At which biaxial strain in the (111) plane does the band gap of SnO2 (Pa-3) reach 0.305 eV, within 0.020 eV? PBE calculations in VASP 6.6.1 answer this. Calculations are available only at the following settings: -2, -1, 0, +1 and +2 %.

The first run, at 0 %, gives 0.552 eV. The result lies above the target, and one run cannot show which way to move. The run at −2 % gives 0.756 eV. A straight line through the last two runs reaches the target at about +2.4 %. The nearest available setting, +2 %, gives 0.306 eV. This is within the tolerance, which ends the search after three runs.